I am looking for a crystal among 10 films with (100) faces that contain germanium whose density of states near the Fermi level is 0.21 states/eV per atom, within 0.02 states/eV per atom. Each candidate is calculated in turn with PBEsol in VASP 6.6.1.

Earlier calculations already give the mean nearest-neighbour distance for every candidate. These values are collected in the following table.

| candidate | crystal structure | film | mean nearest-neighbour distance (Å) |
|---|---|---|---|
| Si3GeC2(100) | I-4m2 | 9.8 Å | 1.956 |
| Ti2SiGe3(100) | C2 | 6.4 Å | 2.564 |
| TiTaSi3Ge(100) | C2 | 6.3 Å | 2.562 |
| TiNiGe2(100) | Pmn2_1 | 5.8 Å | 2.478 |
| PdPtGe2(100) | Pmn2_1 | 7.3 Å | 2.462 |
| Ca2Pd2Ge(100) | Fdd2 | 4.9 Å | 2.620 |
| Cu2GeSe3(100) | Imm2 | 6.0 Å | 2.347 |
| WSiGe(100) | – | 8 Å, Ge at the surface | 2.578 |
| Nb3V2W3Si6Ge4(100) | – | 12 Å, V at the surface | 2.617 |
| TiGeSb(100) | P4/nmm | 7.4 Å | 2.675 |

Among films with (100) faces that contain germanium, the mean nearest-neighbour distance and the density of states near the Fermi level have mostly risen together in earlier results: where the mean nearest-neighbour distance is larger, the density of states near the Fermi level is usually higher. The search uses this as a guide. The calculation for Nb3V2W3Si6Ge4(100), the first candidate, gives 0.66 states/eV per atom. Too high, so I pick Cu2GeSe3(100), whose mean nearest-neighbour distance is smaller at 2.347 Å. Its result is 0.41 states/eV per atom. That is too high, so the next candidate should have a smaller mean nearest-neighbour distance: Si3GeC2(100), with 1.956 Å. It gives 0.13 states/eV per atom. Summary after three runs: the search found no crystal. With 0.21 states/eV per atom as the target, the search rule and the results in hand place the wanted mean nearest-neighbour distance between 1.956 Å and 2.347 Å, and no remaining candidate has a value there. The closest result was 0.13 states/eV per atom, for Si3GeC2(100).